**Search for the strain along [0001] under uniaxial stress that yields a target Drude plasma energy in PdTe (NiAs type)**

This search addresses the strain along [0001] under uniaxial stress at which PdTe (NiAs type) attains a Drude plasma energy of 6.35 eV (tolerance 0.01 eV), using Quantum ESPRESSO at the PBEsol level. Calculations were restricted to -3.6, -2.4, -1.2 and 0 %.

An initial run at 0 % yields 6.04 eV. The value from the first run at an extreme setting was found to be too low, which left settings on one side only. -1.2 % was taken next and gave 6.10 eV. The last step went in the right direction but not far enough, so -2.4 % is tried next, giving 6.20 eV. The target is estimated at roughly -4.2 % by a straight line through the last two points. The calculation is performed at the nearest available setting, -3.6 %, giving 6.34 eV. The target of 6.35 eV is thus met at -3.6 %, with 6.34 eV, after four runs.

All runs described above are listed in the table below in the order in which they were performed.

| strain (%) | Drude plasma energy (eV) |
|---|---|
| 0 | 6.04 |
| -1.2 | 6.10 |
| -2.4 | 6.20 |
| -3.6 | 6.34 |